### Dependence of the density of HfPtSe4 (C2/m) on biaxial strain in the (100) plane

At what biaxial strain in the (100) plane does HfPtSe4 (C2/m) have a density of 8.26 g/cm³, within 0.01 g/cm³? Calculations with rev-vdW-DF2 in VASP answer this. Of all possible settings, only -1.5, -1, -0.5 and 0 % are covered by calculations.

At 0 %, the starting point, the result is 8.11 g/cm³. The value so far is too low. Since stretching a crystal usually lowers its density, the next setting is -1 %, on the side this points to. It gives 8.21 g/cm³. The last two runs, joined by a straight line, point to roughly -1.50 %. -1.5 % is the closest setting available and yields 8.26 g/cm³. That result meets the target of 8.26 g/cm³ within the tolerance, so no further runs are needed.